**Selecting from crystals of space group P6/mmm by transverse speed of sound**

We search 13 crystals of space group P6/mmm for a transverse speed of sound of 3.577 km/s within 0.080 km/s, calculating each candidate separately with MACE-MPA-0 in MACE 0.3.16.

From earlier calculations, the mean nearest-neighbour distance of every candidate is known:

```
candidate,mean nearest-neighbour distance (Å)
LaMg2Al3,2.91
YMn6Si4Ge2,2.49
Y3ScB8,2.12
YCo3Ir2,2.61
CoCu2Ag,2.54
CdCo,2.63
In2Ni3Au,2.63
ScPt5,2.72
LaRu3As2,2.63
MgCo6Si6,2.36
YMn6Si2Ge2Sn2,2.60
BaGe5,2.80
YIr5,2.72
```

This trend holds for crystals of space group P6/mmm in earlier results: as the mean nearest-neighbour distance gets larger, the transverse speed of sound mostly gets lower. It guides which candidate comes next.

1. First, we calculate YMn6Si2Ge2Sn2 and obtain 3.311 km/s.
2. The result falls short of the target. We pick CoCu2Ag, with a smaller mean nearest-neighbour distance of 2.54 Å, and obtain 2.164 km/s.
3. Against the rule of thumb, CoCu2Ag lands further from the target. The mean nearest-neighbour distance alone does not decide the outcome. Since the value is too low, we move to a smaller mean nearest-neighbour distance and calculate MgCo6Si6 (2.36 Å), which yields 3.950 km/s.
4. A straight line through the last two results puts the target at a mean nearest-neighbour distance of about 2.40 Å. Among the remaining candidates, YMn6Si4Ge2 comes nearest (2.49 Å), and it gives 3.613 km/s.

This crystal reaches the target of 3.577 km/s within the tolerance, and the search stops.